Matching a required minimum direct gap among crystals of three elements

Here the task is to find, among 8 crystals of three elements, a crystal with a minimum direct gap of 1.0 eV, within 0.1 eV. The minimum direct gap is calculated in VASP with r2SCAN, candidate by candidate. Before these calculations, the structures were relaxed with PBEsol. For all candidates, the mean atomic mass is known beforehand. It is listed below.

| candidate | mean atomic mass (u) |
|---|---|
| HfSi3O8 (C2) | 32.6 |
| SrZrO3 (cubic perovskite) | 45.4 |
| CaTa2O6 (P4_2/mnm) | 55.3 |
| Sc3InO6 (Cm) | 34.6 |
| KMgSb (P6_3mc) | 61.7 |
| Al2PbS4 (Cccm) | 55.6 |
| Pb2TeS (R-3m) | 143.5 |
| SiGe5N8 (R-3m) | 35.9 |

Earlier results for crystals of three elements show that those with a higher mean atomic mass mostly have a smaller minimum direct gap. This relation guides the choice among the candidates.

The calculation for the first candidate, SrZrO3, yields 4.2 eV.

Since the value is too high, Pb2TeS is chosen next for its higher mean atomic mass of 143.5 u. It yields 0.8 eV.

Too low a result calls for a lower mean atomic mass. The choice falls on KMgSb, whose mean atomic mass is 61.7 u, and it gives 1.0 eV.

This crystal meets the target, and the search ends after three runs.